**Finding the pressure that gives InAs (wurtzite) a chosen lattice parameter c**

The question is this. At which pressure does the lattice parameter c of InAs (wurtzite) reach 6.98 Å, within 0.01 Å? We answer it with calculations using r2SCAN in the unnamed plane-wave code. Not every setting can be computed. The runs are limited to 0, 1, 2 and 3 GPa.

We start at 0 GPa. The result is 7.08 Å. Here the result is too high. Since pressure usually shortens the lattice parameters, we can tell where to look rather than guess. The next run uses 1 GPa, and it yields 7.05 Å. Following the straight line through the last two runs leads to about 3.3 GPa. So the next run is at 3 GPa, which yields 6.98 Å. This is within the tolerance of the target, so the search ends after three runs.